Calculations with r2SCAN+D3(BJ) in VASP 6.6.1 locate the number of layers that brings the band gap of SnSeS (P6_3mc) to 1.045 eV, within 0.040 eV. Results are available solely for 1, 2, 3 and 4 layers.

At 4 layers the result is 0.561 eV. With the first run at the end of the range already too low, the remaining candidates lie on one side. Of these, 3 layers comes next and gives 0.803 eV. Going further in the same direction, the run at 1 layer gives 1.316 eV. The runs at 1 layer and 3 layers enclose the target, and 2 layers, lying between them, gives 1.050 eV. This meets the target within the tolerance and concludes the search.